# Looking through crystals of space group P6_3/mmc for a target value of longitudinal speed of sound

Question: which of 9 crystals of space group P6_3/mmc has a longitudinal speed of sound of 2.71 km/s, within 0.10 km/s? The longitudinal speed of sound is calculated for one candidate at a time, with PBEsol in VASP. For each candidate the table gives the mean atomic mass, which is known beforehand.

| candidate | mean atomic mass (u) |
|---|---|
| Li2MgPb | 61.35 |
| BaLiSb | 88.68 |
| Nb2SiS | 61.49 |
| KAuTe | 121.22 |
| SrAuSb | 135.45 |
| RbAuTe | 136.68 |
| NaAuTe | 115.85 |
| Nb2Al3Pt | 76.97 |
| V2SnC | 58.15 |

Choice of candidate uses a trend from earlier results: among crystals of space group P6_3/mmc, those with a higher mean atomic mass mostly have a lower longitudinal speed of sound.

Beginning with Nb2Al3Pt gives 6.25 km/s. The result is above target. Next comes RbAuTe, whose mean atomic mass is higher at 136.68 u, and it gives 2.73 km/s. Match found. The search ends with this crystal.